I want to find which of the 12 crystals that contain zinc reaches a band gap of 0.49 eV, within 0.10 eV. To answer this I calculate one candidate at a time with optB88-vdW in SIESTA 5.4.2.

Known values of the mean atomic mass for all candidates:

```
candidate	structure	mean atomic mass (u)
Mg2ZnO3	I4/mmm	27.0
Ca2ZnCl6	C2/m	39.8
MgZnFe2F10	C2	28.0
Zn5TeSe2S2	I-4m2	67.7
Zn2SeS	Ima2	60.4
Zn2CdSnO4	Pm	53.2
Zn2SiSnO6	R3	37.4
ZnCd3O4	Pm-3m	58.3
Rb2ZnNiCl6	P-3m1	50.8
ZnPb2Se3	I4/mmm	119.4
MgZnO2	P-6m2	30.4
Zn2GaCuTe4	I-42m	96.8
```

Earlier results for crystals that contain zinc show that those with a higher mean atomic mass mostly have a smaller band gap. This relation guides the choice among the candidates.

The first calculation, for MgZnO2, gives a band gap of 1.33 eV. Since the result is above the target, I picked a crystal with a higher mean atomic mass: Rb2ZnNiCl6, at 50.8 u. It gives 1.22 eV. The value lies above the target, which points to a higher mean atomic mass. The next candidate is Zn2SeS, with 60.4 u, and it yields 1.52 eV. The result for Zn2SeS moved away from the target, against the rule of thumb, so mean atomic mass is not the only factor. I continue the search. Since the result is above the target, I picked a crystal with a higher mean atomic mass: Zn2GaCuTe4, at 96.8 u. It gives 0.47 eV. This crystal meets the criterion, so I stopped after four runs.